Aim: find the biaxial strain in the (0001) plane at which ZrMoN2 (P-6m2) has a volume per atom of 11.089 Å³, within 0.020 Å³. Calculations with PBE in VASP 6.6.1. Runs can be set up at -1.5, -0.75, 0, +0.75 and +1.5 %. Intermediate settings are not possible.

Starting at 0 %, the result is 11.208 Å³.

With the value too high, -1.5 % is taken next, since stretching a crystal usually gives it more volume. Obtained: 10.969 Å³.

A straight line through the last two runs reaches the target at about -0.75 %. Nearest available setting -0.75 %: 11.087 Å³.

That meets the target 11.089 Å³ within tolerance. Search stopped after three runs.